At which pressure does the lattice parameter a of AlBN2 (C2/m) come to 12.50 Å, to within 0.05 Å? Calculations with rev-vdW-DF2 in VASP are used to find out. Runs are limited to 0, 1.5, 3 and 4.5 GPa.

At 0 GPa, the calculated value is 13.28 Å. Given that the present value is too high and that pressure usually shortens the lattice parameters, the appropriate next setting is 3 GPa. It gives 12.48 Å.

The result is within the tolerance, so no further runs are needed. Total: two runs. By interpolation between the calculated points, exactly 12.50 Å corresponds to roughly 2.93 GPa.